## Finding the biaxial strain in the (0001) plane at which V2SeS3 (P-6m2) reaches a target volume per atom

At which biaxial strain in the (0001) plane does the volume per atom of V2SeS3 (P-6m2) come to 17.488 Å³, within 0.060 Å³? This was determined from PBE+D3(BJ) calculations in GPAW 26.7.0. Only the settings -1.5, 0, +1.5 and +3 % are accessible in the present set of runs.

At 0 %, the initial calculation yields 17.097 Å³. At this stage the result was too low. It is known that stretching a crystal usually gives it more volume, so +1.5 % was chosen next, giving 17.491 Å³. Since this result is within the tolerance, no further runs were needed. In total, the search took two runs. Exactly 17.488 Å³ would follow at approximately +1.49 %, as interpolated between the runs.